# Selection of crystals that contain yttrium by effective hole mass

Among 8 crystals that contain yttrium, one is sought whose effective hole mass equals 0.32 mₑ, to within 0.06 mₑ. Candidates are calculated one after another with HSE06, using the unnamed plane-wave code. The minimum direct gaps of the candidates are known from previous calculations and are given below.

| candidate | minimum direct gap (eV) |
|---|---|
| YTaO4 (P2/c) | 6.168 |
| YScCO (P6_3mc) | 2.163 |
| YScO3 (Pmn2_1) | 3.826 |
| YGaO3 (R-3c) | 5.936 |
| YTaO4 (Cmc2_1) | 5.489 |
| Y2Sc2InN5 (C2/m) | 2.168 |
| Y2TaN3O (Immm) | 1.212 |
| YBiSeO2 (Cmcm) | 2.835 |

Among crystals that contain yttrium, previous calculations indicate that a larger minimum direct gap generally accompanies a larger effective hole mass. The search is directed accordingly.

1. For YBiSeO2, the first candidate, the effective hole mass is found to be 0.56 mₑ.
2. The value lies above the target. The next candidate is therefore Y2Sc2InN5, with a smaller minimum direct gap of 2.168 eV, and its calculation yields 0.57 mₑ.
3. Against the expectation from the rule of thumb, Y2Sc2InN5 gives a value further from the target. The minimum direct gap is therefore not the sole factor, and the search proceeds. As the result is too high, Y2TaN3O is chosen next, its minimum direct gap of 1.212 eV being smaller. It produces 0.30 mₑ.

With this value the search is complete, as this crystal meets the requirement.